I want the strain along [0001] under uniaxial stress at which the volume per atom of RbLaS2 (R-3m) reaches 29.826 Å³, within 0.020 Å³. I calculate it with MACE-MPA-0+D3(BJ) in MACE. My choice is limited to -1.6, -0.8, 0, +0.8 and +1.6 %.

I start at 0 %. It gives 30.055 Å³. So far the result is too high. I know that stretching a crystal usually gives it more volume. That points to -0.8 %, and there I got 29.934 Å³.

A linear estimate gives about -1.51 %. I take -1.6 %, the nearest setting, and get 29.816 Å³. This is close enough to 29.826 Å³. The search ends after three runs.